At what share of Rb replaced by Ag does RbBr (rock salt) reach a band gap of 1.0 eV, within 0.1 eV? Calculations with PBEsol in VASP 6.6.1 can answer that, as follows. Of all the settings one might want, only 0, 25, 50, 75 and 100 % can actually be computed.

The first calculation is at 0 % and yields 4.2 eV. At an end of the range, the first value was too high. There is nothing further out to try, so the search steps inward to 50 %, where the value is 1.0 eV. That falls within the tolerance around the target, which ends the search.